The task is to find the share of In replaced by Sc at which the mean nearest-neighbour distance of GaInO3 (P6_3/mmc) reaches 1.9908 Å, within 0.0001 Å. MACE-MPA-0 calculations in MACE provide the answer. We can run calculations only at 0, 25, 50, 75 and 100 %.

Starting at 50 %, the result is 2.0003 Å. Too high. Since one point does not fix the direction, a second run at 0 % follows and yields 2.0163 Å. From the last two runs, a linear estimate gives about 80 %. The closest setting is 75 %, and it gives 1.9908 Å. The result lies within the tolerance, which ends the search after three runs.

For reference, the table lists each run described above in order of execution.

```
share replaced (%)  mean nearest-neighbour distance (Å)
50                                               2.0003
0                                                2.0163
75                                               1.9908
```